The question here is at which biaxial strain in the (0001) plane the density of GaInCu2O4 (P-3m1) reaches 6.06 g/cm³, within 0.02 g/cm³. It is answered with MACE-MPA-0+D3(BJ) calculations in MACE 0.3.16. For this question the available runs cover -2.4, -1.2, 0, +1.2 and +2.4 % only.

The first run, at 0 %, gives 6.17 g/cm³. Given that stretching a crystal usually lowers its density, a result that is too high calls for a move toward +1.2 %. The run there gives 6.06 g/cm³. This result lies within the tolerance, and the search ends.